Which of these 10 crystals of space group I4mm that contain tin comes to a formation energy of -0.298 eV/atom, within 0.050 eV/atom? Each is calculated in turn with PET-MAD-S 1.6 using UPET 0.3.1. Previous calculations supply the following values of volume per atom:

| candidate | volume per atom (Å³) |
|---|---|
| Ir5Sn7 | 19.956 |
| Cs2SnI4BrCl | 41.564 |
| Cu2AgAuSn2 | 18.302 |
| Li5Sn7 | 22.584 |
| InAuSn | 22.988 |
| GeSn4Te4Se | 30.714 |
| InCu2Au2Sn | 17.950 |
| In5Sn7 | 29.496 |
| Sn4PbTe4Se | 32.227 |
| Cs2SnI5Br | 43.669 |

Previous work on crystals of space group I4mm that contain tin shows that their volumes per atom and formation energies mostly move in opposite directions, which guides the selection. The calculation for In5Sn7, the first candidate, gives 0.144 eV/atom. The result is above the target. We turn to Cs2SnI4BrCl, whose volume per atom is larger at 41.564 Å³, and obtain -1.379 eV/atom. Based on a straight line through the last two values, the target lies at a volume per atom of approximately 32.998 Å³. The closest candidate not yet calculated is Sn4PbTe4Se, at 32.227 Å³, and its result is -0.341 eV/atom. This result lies within the tolerance, which identifies the crystal being searched for.